Adjusting biaxial strain in the (0001) plane to reach a target strain normal to the plane for Li2SbOF5 (P3_1)

We sought the biaxial strain in the (0001) plane at which the strain normal to the plane of Li2SbOF5 (P3_1) reaches 0.7 %, within 0.1 %, using PBE calculations in VASP. Runs are available at -1.6, -0.8, +0.8 and +1.6 % and at no other settings.

Starting at +0.8 %, we obtain −0.3 %. Because a crystal that is stretched in a plane usually gets thinner across it, a result that is too low points towards −0.8 %. The calculation at that setting gives 0.4 %.

The last two values, joined by a straight line, point to about −1.49 %. Since −1.6 % is the closest available setting, it was used next and gives 0.7 %. This meets the target within the tolerance, and the search is therefore complete.